Among crystals of space group R3: finding a crystal with a given band gap

The task was to find a crystal with a band gap of 1.76 eV, within 0.20 eV, among 13 crystals of space group R3. Calculations used PBE0@PBE in GPAW, one crystal after another. The geometries came from an earlier relaxation with PBE. The mean atomic mass was already known for every candidate. It is listed below.

| candidate | mean atomic mass (u) |
|---|---|
| Pt3PO4F3 | 67.0 |
| SrAl2SnO6 | 35.6 |
| ZnCdGeSnO6 | 46.5 |
| Li2TaNbSe6 | 76.2 |
| NaLiZrMoO6 | 31.3 |
| Ge3Sn3N8 | 49.0 |
| NaLiNbPS6 | 34.6 |
| KTa2HO6 | 49.8 |
| Mg2SiGeO6 | 24.5 |
| NaTa2HO6 | 48.2 |
| ZnCdSn2O6 | 51.1 |
| Li2ZrMoO6 | 29.7 |
| GaIn3O6 | 51.0 |

We relied on a trend seen in crystals of space group R3. Where the mean atomic mass was higher, the band gap was mostly smaller. The next candidate was picked on that basis. Ge3Sn3N8 was calculated first. The band gap was 2.08 eV. The result was above the target. We chose GaIn3O6, whose mean atomic mass was higher at 51.0 u. It gave 3.36 eV. GaIn3O6 did not follow the rule. Its result moved away from the target. Mean atomic mass alone did not decide the outcome. We continued. To lower the result, we selected Li2TaNbSe6, whose mean atomic mass of 76.2 u was higher, and obtained 1.65 eV. This was the one. It met the target of 1.76 eV, and the search ended after three runs.